At which share of C replaced by Si does the mean nearest-neighbour distance of C (diamond) reach 1.524 Å, within 0.040 Å? Calculations with Tersoff in LAMMPS answer this. The choice of setting is restricted to 0, 37.5, 50, 87.5 and 100 %.

At 87.5 %, the first result is 2.080 Å.

Too high, with no direction known from one run. A second run at 100 % gives 2.352 Å.

A straight line through the last two runs reaches the target at about 62 %. The nearest available setting, 50 %, gives 1.871 Å.

A linear estimate from the last two runs puts the target near 14 %. The closest setting available is 0 %, which gives 1.544 Å.

The target 1.524 Å is met within the tolerance, which ends the search after four runs.

The runs above are tabulated in the order made.

| share replaced (%) | mean nearest-neighbour distance (Å) |
|---|---|
| 87.5 | 2.080 |
| 100 | 2.352 |
| 50 | 1.871 |
| 0 | 1.544 |